Candidates from a set of 11 crystals that contain carbon are calculated one at a time with PET-OMat-S in UPET, until one shows an elastic constant C44 of 181.4 GPa within 7.0 GPa.

Earlier calculations provide the volume per atom for every candidate, as the following table shows.

| candidate | volume per atom (Å³) |
|---|---|
| La3AlC (Pm-3m) | 28.098 |
| Si9C (I-4) | 17.882 |
| Hf2V4C5 (R-3m) | 11.587 |
| VSnPbC (P3m1) | 21.364 |
| ZrNbCN (I4_1md) | 11.886 |
| Hf2WMo2C5 (R-3m) | 11.206 |
| Nb2VCN2 (I4/mmm) | 10.646 |
| TiCrC2 (R-3m) | 9.295 |
| Ti3VWC5 (R3m) | 9.995 |
| ScCrInC (P-6m2) | 15.348 |
| Na6TeC (R-3m) | 28.337 |

In earlier results for crystals that contain carbon, the elastic constant C44 is mostly lower where the volume per atom is larger. This guides which candidate we examine next.

We start with Nb2VCN2, whose elastic constant C44 comes out at 89.5 GPa.

This is too low, so we turn to a crystal with a smaller volume per atom: TiCrC2, with 9.295 Å³, gives 184.3 GPa.

The result identifies this crystal as the one sought.